The biaxial strain in the (001) plane at which the in-plane stress of Mo4Te5Se3 (Pm) reaches -3.34 GPa within 0.30 GPa is sought. It is determined by PBE+D3(BJ) calculations with VASP. The settings available for runs are limited to -2, -1, +1 and +2 %.

The calculation at +2 % yields 3.01 GPa.

It is known that more stretching needs more tensile stress. With the current value too high, +1 % was therefore chosen next, and 1.56 GPa was obtained.

A linear estimate from the last two runs puts the target near -2.4 %. At -2 %, the closest setting available, -3.22 GPa is obtained.

This result lies within the tolerance of the target value, so no further runs were made.